The Young's modulus of 12 crystals of space group P-62c is calculated one candidate at a time, with PET-OMat-S in UPET, until one reaches 302.8 GPa within 10.0 GPa. For each candidate, the mean nearest-neighbour distance from earlier calculations is:

```json
[
  {"candidate": "Ca3Ag3AsP2", "mean nearest-neighbour distance (Å)": 2.788},
  {"candidate": "Ta2NbC3", "mean nearest-neighbour distance (Å)": 2.147},
  {"candidate": "TaNbWC3", "mean nearest-neighbour distance (Å)": 2.130},
  {"candidate": "Mo3AsP2", "mean nearest-neighbour distance (Å)": 2.476},
  {"candidate": "Ta2NbP3", "mean nearest-neighbour distance (Å)": 2.437},
  {"candidate": "TiTaNbN3", "mean nearest-neighbour distance (Å)": 2.098},
  {"candidate": "NbVCrN3", "mean nearest-neighbour distance (Å)": 1.944},
  {"candidate": "Ca3Ag3As2P", "mean nearest-neighbour distance (Å)": 2.811},
  {"candidate": "Mo3As2P", "mean nearest-neighbour distance (Å)": 2.519},
  {"candidate": "TaV2C3", "mean nearest-neighbour distance (Å)": 2.150},
  {"candidate": "Zr6SiSnB", "mean nearest-neighbour distance (Å)": 2.758},
  {"candidate": "HfTi2Te3", "mean nearest-neighbour distance (Å)": 2.829}
]
```

For crystals of space group P-62c, earlier results link a larger mean nearest-neighbour distance to a lower Young's modulus in most cases. The choice follows this rule.

Mo3AsP2 is calculated first and gives 322.1 GPa. This is too high, so the next candidate has a larger mean nearest-neighbour distance: Mo3As2P, with 2.519 Å. It gives 297.2 GPa. That is close enough to the target, and this crystal is the one looked for.